**Finding the biaxial strain in the (001) plane that gives MgCl2 (rutile) a chosen band gap**

Goal of this search: a band gap of 5.55 eV for MgCl2 (rutile), with a tolerance of 0.01 eV. The setting varied is biaxial strain in the (001) plane. Calculations use SCAN in VASP 6.6.1. Each run must use one of the listed settings. These are -2, -1, 0, +1 and +2 %.

The search begins at 0 %, with a result of 5.59 eV.

That is too high. One run does not show which way to go. So a second run follows at -2 %. It gives 5.71 eV.

Draw a straight line through the last two results. It hits the target at about +0.7 %. We run the nearest setting, +1 %, and get 5.53 eV.

No setting meets the tolerance. The target of 5.55 eV lies between the results for 0 % and +1 %, which are neighbours. Neither is close enough. The closest is +1 %, with 5.53 eV. A straight line between the two results reaches the target at about +0.7 %.